Control of the lattice parameter c of Sb4Te3Se3 (C2/m) through the share of Sb replaced by Bi

This section determines the share of Sb replaced by Bi at which Sb4Te3Se3 (C2/m) has a lattice parameter c of 7.2175 Å, to within 0.0100 Å, using r2SCAN+D3(BJ) calculations in VASP. Only a fixed set of settings could be run, namely 0, 25, 50, 75 and 100 %.

My first calculation was made at 100 % and gave 7.3958 Å. At the extreme setting used first, the result came out too high. This left settings on one side only, and the following run, at 50 %, gave 7.3104 Å. Since the value moved toward the target but fell short, I went further, to 25 %, and obtained 7.2493 Å. The change was in the right direction but too small. A run at 0 % gave 7.1908 Å. The search ended without a match. The target of 7.2175 Å falls between the results for the neighbouring settings 0 % and 25 %, but both lie outside the tolerance. I report 0 % as the closest, at 7.1908 Å, and linear interpolation places the target near 11 %.

I list the runs here in the order in which they were performed.

| share replaced (%) | c (Å) |
|---|---|
| 100 | 7.3958 |
| 50 | 7.3104 |
| 25 | 7.2493 |
| 0 | 7.1908 |